## Picking out one of the crystals that contain cerium by its formation energy

The question is which of 14 crystals that contain cerium has a formation energy of -1.004 eV/atom, within 0.100 eV/atom. We calculate the formation energy with MACE-MPA-0 in MACE, one candidate at a time.

We can start from what earlier calculations tell us, namely the mean nearest-neighbour distance of each candidate:

```
candidate,mean nearest-neighbour distance (Å)
Ba2CeZrO6 (P4/mmm),2.33
CeCu2Ge2 (I4/mmm),2.60
BaNaCeAsO6 (F-43m),2.12
Ce3HfO8 (P4/mmm),2.31
CeIr2P2 (P4/nmm),2.53
SrCeO3 (P3m1),2.31
CeIr5 (P6/mmm),2.73
CeTi2Ga2Sb (P4mm),2.77
Ce2InCoAg (Pmc2_1),2.73
Na2CeYSe4 (C2/m),2.95
Ce3SnO8 (P4/mmm),2.32
CeN (rock salt),2.52
Ce2CdPt2Pb (Cm),2.85
BaNaCePO6 (F-43m),2.02
```

Earlier results for crystals that contain cerium show that those with a larger mean nearest-neighbour distance mostly have a higher formation energy. That gives us a way to choose the next candidate. Let's begin with CeIr5. Its formation energy is -0.351 eV/atom. Too high. We go to a smaller mean nearest-neighbour distance and take CeCu2Ge2, whose mean nearest-neighbour distance is 2.60 Å. That gives -0.498 eV/atom. If we draw a straight line through the last two points, the target sits at a mean nearest-neighbour distance near 2.15 Å. The closest remaining candidate is BaNaCeAsO6, at 2.12 Å, which gives -2.458 eV/atom. Fitting a straight line through the last two results gives a mean nearest-neighbour distance near 2.48 Å. We pick CeN, at 2.52 Å, the nearest one left, and get -1.552 eV/atom. The value is below the target, so we move to CeIr2P2, with its larger mean nearest-neighbour distance of 2.53 Å. It gives -1.041 eV/atom. That is within the tolerance, so this crystal is the one we were looking for, found after five runs.